A surface energy of 1.64 J/m², within 0.08 J/m², is the target for a search among 10 films with (11-20) faces. Each candidate is calculated in turn with PBE in the unnamed plane-wave code. Earlier calculations give the mean nearest-neighbour distance of every candidate, as listed in the following table.

```
candidate,crystal structure,film,mean nearest-neighbour distance (Å)
ZnSiN2(11-20),P3m1,10.7 Å,1.775
CdHgS2(11-20),R3m,8.4 Å,2.505
ZnSiBi2(11-20),R3m,6.8 Å,2.660
Cd3Hg2SeS4(11-20),R3m,4.2 Å,2.496
AlBSb2(11-20),R3m,8.1 Å,2.375
Nb3CN2(11-20),P-6m2,6.0 Å,2.111
CuScO2(11-20),P6_3/mmc,4.9 Å,1.888
Al2Ni3Cu3(11-20),R-3m,10.2 Å,2.444
In2CS(11-20),R3m,9.6 Å,2.271
FeCoNi(11-20),P3m1,3.8 Å,2.356
```

Earlier results for films with (11-20) faces show that those with a larger mean nearest-neighbour distance mostly have a lower surface energy. For films with (11-20) faces, this is used to guide the choice.

1. A value of 2.70 J/m² is calculated for the first candidate, Nb3CN2(11-20).
2. As the last value lies above the target, Al2Ni3Cu3(11-20), with a larger mean nearest-neighbour distance of 2.444 Å, follows. It yields 1.63 J/m².

This is the crystal that was looked for. The search is concluded after two runs.